We look for the pressure at which Si7GeC6 (Cm) has a lattice parameter c of 9.86 Å, within 0.01 Å. All runs use PBEsol in SIESTA. Calculations can be run at 0, 2, 4 and 8 GPa and at no other settings.

Starting at 4 GPa gives 9.84 Å.

It is known that pressure usually shortens the lattice parameters. With the value too low, the next setting is 2 GPa, and it gives 9.87 Å. The target, 9.86 Å, is met within tolerance. Search complete.